## Finding the biaxial strain in the (11-20) plane that gives GaP (R-3m) the wanted volume per atom

What we want is the biaxial strain in the (11-20) plane at which GaP (R-3m) has a volume per atom of 20.697 Å³, give or take 0.030 Å³. To find it, we run r2SCAN calculations in the unnamed code. Our options for the calculation are -1, -0.5, 0, +0.5 and +1 %. Any answer has to be one of these.

Our first run is at 0 %, and it returns 20.361 Å³. We are too low at this point. The physics helps here: stretching a crystal usually gives it more volume. So we move to +1 %, and that gives 20.681 Å³. Here the result is inside the tolerance, and the search is done after two runs.